### Finding the biaxial strain in its plane at which GaIn3Se4 (single layer) reaches a target band gap

We want the biaxial strain in its plane at which GaIn3Se4 (single layer) has a band gap of 1.31 eV, give or take 0.03 eV. To find it we run PBEsol calculations with GPAW 26.7.0. Keep in mind, though, that runs are possible at 0, +1, +2 and +4 % and nowhere in between.

The first run is at 0 %, and it comes out at 1.67 eV.

The first run lay at the limit of the available settings, and its value is too high. Of the settings left, +1 % is taken next. The result is 1.49 eV.

From the last two runs, a straight line suggests about +2.0 %. So +2 % is next, being the nearest we have, and it comes out at 1.32 eV.

That is within the tolerance of the target, so the search stops here.

To keep track of everything, the table below collects every run described above, in the order it was made.

```
strain (%)  band gap (eV)
0                    1.67
1                    1.49
2                    1.32
```